# Exercise: tuning the lattice parameter a of RhIrO4 (Cmmm) through the pressure

Exercise: find the pressure for which the lattice parameter a of RhIrO4 (Cmmm) equals 6.262 Å to within 0.006 Å. We use PBEsol, as implemented in the unnamed plane-wave code. The calculations are limited to the settings 0, 4, 8, 12 and 16 GPa.

The first run is at 0 GPa. It gives 6.297 Å. The value so far is too high. We know that pressure usually shortens the lattice parameters. This tells us which side to search. The next setting is 8 GPa, and it gives 6.230 Å. The linear estimate is 4.2 GPa. Of the available settings, 4 GPa is nearest. It yields 6.263 Å. The value matches the target within the tolerance. The search is complete after three runs.

The table that follows repeats each run described above. The runs are given in the order in which they were made.

```
pressure (GPa)  a (Å)
0               6.297
8               6.230
4               6.263
```